The target is a volume per atom of 8.2 Å³, within 0.2 Å³. The candidates are 12 crystals of space group P-3m1 that contain oxygen. They are calculated one after the other with PBE+D3(BJ) in Quantum ESPRESSO.

The following table gives the mean atomic mass, known in advance, for all candidates:

```
candidate  mean atomic mass (u)
GeO2                       34.9
Al2SnPbO6                  47.6
In2Cd2O5                   59.4
ZnH2O2                     19.9
La2O3                      65.2
Li2Ag4O3                   54.8
CdCu2SiO4                  41.4
Mg4H2O5                    16.3
Ga2CdSnO6                  46.7
CdAg2GeO4                  58.1
CdH2O2                     29.3
CaH2O2                     14.8
```

Earlier work on crystals of space group P-3m1 that contain oxygen links mean atomic mass to volume per atom. A higher mean atomic mass mostly comes with a larger volume per atom. The choice of candidates follows this.

The search begins with Li2Ag4O3. The result is 12.5 Å³.

The result is above the target, so we pick a crystal with a lower mean atomic mass. This is ZnH2O2, with 19.9 u. It yields 8.1 Å³.

This is within the tolerance. The search is complete.